At which biaxial strain in the (0001) plane the volume per atom of LiGaS2 (P-3m1) comes to 16.071 Å³, within 0.080 Å³, is settled here by calculations with PBEsol in ABINIT. Only the settings -3, -1.5, 0, +1.5 and +3 % were available for the runs.

Starting at -1.5 %, the calculation gives 15.737 Å³.
It is known that stretching a crystal usually gives it more volume. With the present value too low, the next run therefore uses +1.5 %, which yields 16.511 Å³.
Drawing a straight line through the last two results puts the target at about -0.2 %, so the next run is at 0 %, the nearest setting available. It gives 16.123 Å³.
Since this result is close enough to the target of 16.071 Å³, the search ends.

The table below lists all runs described above, in the order in which they were carried out.

| strain (%) | volume per atom (Å³) |
|---|---|
| -1.5 | 15.737 |
| 1.5 | 16.511 |
| 0 | 16.123 |